## Finding the isotropic strain that gives ZrO2 (P4_2/nmc) the wanted volume per atom

Question for this entry: at which isotropic strain does the volume per atom of ZrO2 (P4_2/nmc) come to 10.93 Å³ (within 0.04 Å³)? I answer it with PBE runs in the unnamed plane-wave code. For this, I am restricted to runs at -2.74, -1.88, -1.53, -1.14, -0.57, 0, +1.28 and +2.75 %.

The first run, at 0 %, gives 11.55 Å³.

Result is too high. From physics, a stretched lattice has more volume per atom. Next I ran -0.57 %, and it gave 11.35 Å³.

The linear estimate from the last two runs is about -1.77 %. I used -1.88 %, the closest setting, and got 10.91 Å³.

This is within tolerance, so the search ends after three runs.